The formation energy of crystals that contain germanium compared with a target value

Among 11 crystals that contain germanium, the question is which has a formation energy of −1.20 eV/atom, within 0.05 eV/atom. To answer it, candidates are calculated in turn with vdW-DF-cx in SIESTA.

Values of the volume per atom for all candidates, known from earlier calculations, are given here.

```
candidate,structure,volume per atom (Å³)
GeBi2Te2S2,Imm2,29.923
MgAl2GeN4,I-4,11.327
GeSnO2,Cm,16.050
Co2Ni2SiGe3,P1,12.934
GeBiSbSe4,I-4m2,27.238
ZrZn4Si2GeN8,P1,11.480
SiGe2Sn,P-4m2,25.575
PtGe,zinc blende,21.839
GeSe,NiAs type,23.365
GeC2O6,C2,8.983
HfW2GeO8,Immm,11.145
```

For crystals that contain germanium, previous results suggest a simple guide: where the volume per atom is larger, the formation energy is mostly higher as well. The candidates are picked with this in mind.

For SiGe2Sn, the first candidate, the calculated formation energy is 0.07 eV/atom. That is too high, so the next candidate has a smaller volume per atom: Co2Ni2SiGe3, with 12.934 Å³. It gives −0.32 eV/atom. Because this is too high, we try GeC2O6, which has a smaller volume per atom (8.983 Å³), and obtain −1.16 eV/atom. This crystal meets the target of −1.20 eV/atom, and the search stops after three runs.